We sought, among 14 films with (110) faces that contain arsenic, a crystal with an electron affinity of 4.18 eV, within 0.03 eV. The electron affinity was calculated for one candidate at a time with PBEsol in VASP.

The mean nearest-neighbour distance of each candidate, as known from earlier calculations, is listed in the table below.

| candidate | crystal structure | film | mean nearest-neighbour distance (Å) |
|---|---|---|---|
| In5Sb3As2(110) | – | 12 Å, As at the surface | 2.730 |
| MgSnAs2(110) | I-42d | 10.8 Å | 2.586 |
| B3AsP2(110) | – | 10 Å, As at the surface | 1.935 |
| BeSiAs2(110) | I-42d | 11.3 Å | 2.258 |
| Al2SbAs(110) | – | 8 Å, Sb at the surface | 2.481 |
| Si4AsN3O2(110) | – | 9 Å, As at the surface | 1.729 |
| Ga2BiAs(110) | – | 9 Å, As at the surface | 2.556 |
| Cd2As2O7(110) | C2/m | 5.5 Å | 1.800 |
| In5As2P3(110) | – | 10 Å, As at the surface | 2.539 |
| In2AsP(110) | – | 9 Å, P at the surface | 2.564 |
| CdSnAs2(110) | I-42d | 8.6 Å | 2.599 |
| ZnNiAs2Te2(110) | Pmn2_1 | 8.2 Å | 2.448 |
| MgGeAs2(110) | I-42d | 8.4 Å | 2.444 |
| Cd2As2SO6(110) | – | 11 Å, S at the surface | 1.835 |

Earlier results for films with (110) faces that contain arsenic show that those with a larger mean nearest-neighbour distance mostly have a smaller electron affinity, and this trend was used to guide the choice of candidates.

The first calculation, for CdSnAs2(110), yields an electron affinity of 4.35 eV.

This is too high, so a crystal with a larger mean nearest-neighbour distance was chosen next: In5Sb3As2(110), with a mean nearest-neighbour distance of 2.730 Å. It gives 4.20 eV.

This crystal is therefore the one sought, and the search ends here.